Calculations with r2SCAN in VASP are used to find the biaxial strain in the (001) plane at which Zn3CdHgSe5 (Imm2) has a density of 5.88 g/cm³. A deviation of up to 0.01 g/cm³ is accepted. Runs can only be done at 0, +1, +2 and +3 %.

The search starts at 0 %. The result is 5.96 g/cm³.

The current result is too high, and stretching a crystal usually lowers its density. The search therefore continues with +2 %, which gives 5.88 g/cm³.

This is within the tolerance. The search is complete.